Determination of the share of Mo replaced by W that yields a prescribed mean nearest-neighbour distance in MoSn2 (P6_222)

The share of Mo replaced by W at which the mean nearest-neighbour distance of MoSn2 (P6_222) reaches 2.879 Å, within 0.001 Å, is sought here by calculations with PET-OMAD-S in UPET. The settings considered here are restricted to 0, 33.3, 66.7 and 100 %.

At 100 %, a value of 2.885 Å is obtained. The first calculation used the setting at one end of the range and gave a value above the target. The search was accordingly restricted to the remaining side, where 66.7 % yielded 2.879 Å. The target is thus reached within the tolerance, and the search was completed after two runs.